# Selection of a crystal with a given change in volume per atom from point defects in crystals that contain tantalum

The question is which of 13 point defects in crystals that contain tantalum has a change in volume per atom of -0.868 %, within 0.100 %. The change in volume per atom is calculated for one candidate at a time with r2SCAN+D3(BJ) in VASP 6.6.1.

For reference, distance to the site's neighbours is listed below for all candidates, taken from calculations made earlier.

\begin{tabular}{lrrr}
\hline
candidate & crystal structure & defect & mean distance to neighbours (Å) \\
\hline
HfTaTe4 & P2/m & I-doped, cell of 24 atoms & 2.97 \\
TaSe2 & P6\_3/mmc & Sb-doped, cell of 24 atoms & 2.75 \\
TaNbTe2SeS & P3m1 & P-doped, cell of 36 atoms & 2.44 \\
HfTaSe4 & P-3m1 & As-doped, cell of 24 atoms & 2.63 \\
ZrHfTa2Se8 & P2/m & 12.5\% As & 2.61 \\
Ta2Mo2Se7S & P3m1 & 14.3\% As & 2.50 \\
TaSnSe2S2 & Pm & Sb-doped, cell of 24 atoms & 2.93 \\
TaWSeS3 & P3m1 & P-doped, cell of 36 atoms & 2.41 \\
TaMoSeS3 & P3m1 & In-doped, cell of 24 atoms & 2.58 \\
TaMo3S8 & P-6m2 & As-doped, cell of 36 atoms & 2.61 \\
TaReMo2S8 & Pmm2 & N-doped, cell of 24 atoms & 2.00 \\
TaMo3Se8 & P-6m2 & 12.5\% Bi & 2.97 \\
TaW3S8 & Pmm2 & Nb-doped, cell of 24 atoms & 2.45 \\
\hline
\end{tabular}

The candidates were chosen with the help of a trend seen in earlier results for point defects in crystals that contain tantalum: where the distance to the site's neighbours is larger, the change in volume per atom is mostly larger as well. The first candidate is In-doped TaMoSeS3, for which 2.413 % is obtained. The result is above the target. N-doped TaReMo2S8, whose distance to the site's neighbours is smaller (2.00 Å), is calculated next, and -0.846 % is obtained. The search is complete at this point. The crystal sought is this one, found after two runs.